Target: an effective electron mass of 0.308 mₑ, within 0.050 mₑ. The candidates are 10 crystals of 5 elements. Their effective electron mass is calculated one by one with LDA in SIESTA. The structures used here come from an earlier relaxation with PBE.

Earlier calculations give the band gap of each candidate. The table lists them.

| candidate | band gap (eV) |
|---|---|
| KBe2BCl2O3 (R32) | 5.33 |
| HfSi4Ge2SnO16 (C2) | 3.62 |
| NaLiTaNbO6 (R3) | 3.07 |
| Al5GaIn6As2P10 (P1) | 1.04 |
| Li2MgPbP2O8 (P-3) | 4.65 |
| KBe2BH2O3 (R32) | 4.48 |
| ZrHfSiGeO8 (I-4) | 3.86 |
| HfZnCdGeO6 (R3) | 2.26 |
| Al2GaInAs2P2 (P3m1) | 0.69 |
| Ge6Sn3Te3Se2S4 (Cm) | 0.40 |

Among crystals of 5 elements, a larger band gap mostly goes with a larger effective electron mass. Earlier results show this. The choice of candidate follows from it.

The search starts with KBe2BH2O3. The result is 0.700 mₑ.

The result is too high. Next comes NaLiTaNbO6, with a smaller band gap of 3.07 eV. Its value is 1.310 mₑ.

With NaLiTaNbO6, the result drifted away from the target. So the band gap is only a rough guide. The search goes on. Since the value is too high, the next candidate is Al2GaInAs2P2, whose band gap is smaller (0.69 eV). Result: 0.100 mₑ.

The last two results suggest, on a straight line, a band gap of about 1.10 eV. The nearest candidate still open is Al5GaIn6As2P10 (1.04 eV). Its result is 0.104 mₑ.

That is too low. The next candidate has a larger band gap. It is HfZnCdGeO6, with a band gap of 2.26 eV. It gives 0.279 mₑ.

The target is met by HfZnCdGeO6, with 0.279 mₑ. In all, five runs were made.